**Finding the biaxial strain in the (010) plane that gives PtMo (Pmma) a chosen maximum zone-centre phonon frequency without LO shift**

The question here is at which biaxial strain in the (010) plane the maximum zone-centre phonon frequency without LO shift of PtMo (Pmma) reaches 255.4 cm⁻¹, to within 1.0 cm⁻¹. We answer it with HSE06 calculations in the unnamed plane-wave code. We can run calculations at -2.4, -1.6, -0.8 and 0 % and at no other settings.

At 0 %, the first value obtained is 229.8 cm⁻¹. With the first run at the end of the available range and its result too low, the search can only move one way. Next is -1.6 %, which gives 244.6 cm⁻¹.

A linear estimate from the last two runs gives about -2.77 %. The nearest setting we can use is -2.4 %, and it yields 255.2 cm⁻¹. That is within the tolerance, and the search is complete.